At which pressure does the lattice parameter c of TiNbW2C4 (Pmm2) come to 5.1507 Å, within 0.0050 Å? Calculations with r2SCAN in VASP answer this. Calculations can be carried out for 0, 5, 10 and 15 GPa only, and at no other setting.

Starting at 10 GPa, the calculation gives 5.1179 Å. The current value is too low. Since pressure usually shortens the lattice parameters, the next run uses 5 GPa. It gives 5.1485 Å. This is within tolerance of the target, and the search ends.